### A target band gap among crystals with the cubic perovskite structure

The question is which of 9 crystals with the cubic perovskite structure has a band gap of 3.00 eV, within 0.10 eV. I calculated the band gap with HSEsol in VASP, one candidate at a time. Structural relaxation was done separately, with r2SCAN, before any of these values were calculated. For each candidate, the mean atomic mass is already available:

```
candidate  mean atomic mass (u)
CsNbSe3                    92.5
CsNbS3                     64.4
SnPbO3                     74.8
SrSnO3                     50.9
CaHfO3                     53.3
CsSnBr3                    98.3
HfPbO3                     86.7
CaSnO3                     41.4
CsNbO3                     54.8
```

Looking at earlier results for crystals with the cubic perovskite structure, those with a higher mean atomic mass tend to have a smaller band gap. I used that to pick candidates. Starting with CaSnO3, the calculated band gap is 3.46 eV. Since the result is above the target, I picked a crystal with a higher mean atomic mass, SrSnO3 with 50.9 u, and got 2.93 eV. This one meets the target of 3.00 eV, so the search ends here after two runs.